Which of 11 crystals that contain sodium has a band gap of 4.933 eV, within 0.200 eV? To find out, the band gap was calculated for one candidate after another with r2SCAN in VASP. All structures had first been relaxed with LDA, and these relaxed structures were then used for the calculations. Below is a table of the candidates with their mean atomic mass, which is already known.

```
candidate            mean atomic mass (u)
Na2MgCd (P6_3/mmc)                     46
NaTiSeS (Pmm2)                         45
Na2S (antifluorite)                    26
Na4SiGeO6 (Cm)                         24
Na2SiO3 (Cmc2_1)                       20
NaSnP (P6_3mc)                         58
NaErS2 (R-3m)                          64
NaGdS2 (R-3m)                          61
Na4BrCl3 (Pmmm)                        35
NaSmS2 (R-3m)                          59
Na2Ag2TeSe (P4mm)                      78
```

Among crystals that contain sodium, previous results show that the band gap is mostly smaller where the mean atomic mass is higher, so the choice was guided by the mean atomic mass. The search started with NaSmS2, giving a band gap of 0.000 eV. The value is below the target, so the next candidate has a lower mean atomic mass. This is Na2SiO3 (20 u), which gives 4.827 eV. Since this is within the tolerance, the search ended here with the crystal that was being looked for, having needed two runs.